The task is to bring the density of states near the Fermi level of Nb5VN3 (Cm) to 0.787 states/eV per atom, within 0.008 states/eV per atom, by changing the thickness of a film with (010) faces. Each run is a PBE calculation in Quantum ESPRESSO. The choice is limited to 4.6, 9.1, 13.7 and 18.2 Å. A run at a setting in between is not possible.

Our first calculation is at 18.2 Å. It yields 0.631 states/eV per atom. The first run used the setting at one end of the range, and its result was too low. Only settings on one side remain. The next run uses 9.1 Å and gives 0.772 states/eV per atom.

The step helped, but too little. A run further on, at 4.6 Å, gives 0.792 states/eV per atom. The value matches 0.787 states/eV per atom within the tolerance, and no further run is needed.